At what strain along [1-100] under uniaxial stress does the band gap of Ge3Sn3N8 (P-6) come to 0.73 eV? A result within 0.01 eV is accepted, and each run is made with PBEsol in GPAW. Calculations can be carried out at the following settings only: -1, 0, +1 and +2 %.

A first run is made at 0 %, and a value of 0.76 eV is obtained. The value exceeds the target, but one run does not show which way to go. A further run at +2 % is made, and 0.70 eV is obtained. A straight-line estimate from the last two runs gives approximately +1.0 %. The nearest possible setting, +1 %, is taken, and a value of 0.73 eV results. Since this lies within the tolerance, no further run is needed.